# Search over strain along [11-20] under uniaxial stress for a target volume per atom of NbS (NiAs type)

Target: a volume per atom of 15.66 Å³ (tolerance 0.01 Å³) for NbS (NiAs type), to be reached by adjusting the strain along [11-20] under uniaxial stress. Method MACE-MPA-0, code MACE. Only the settings -2.25, -1.5, -0.75 and 0 % are available for runs.

A first calculation at 0 % yields 15.73 Å³. The search moves to -1.5 %, because the value is too high and stretching a crystal usually gives it more volume. At -1.5 % the result is 15.66 Å³. This is within the tolerance, and the search ends after two runs.